Search for the biaxial strain in the (010) plane that gives BN (Fmm2) the wanted mean nearest-neighbour distance

At which biaxial strain in the (010) plane does the mean nearest-neighbour distance of BN (Fmm2) reach 1.426 Å, within 0.002 Å? This was determined with LDA calculations in CP2K 2026.2. At -1.5, -0.75, 0, +0.75 and +1.5 %, and at no other setting, runs could be performed.

At 0 %, the initial value is 1.437 Å. Given that stretching a crystal usually moves its atoms apart, and that the value so far is too high, the next setting is -1.5 %. It gives 1.416 Å. Next, -0.75 % is chosen as the available setting nearest to -0.79 %, where a straight line through the last two results meets the target. It gives 1.427 Å. That is close enough to 1.426 Å, and the search concludes after three runs.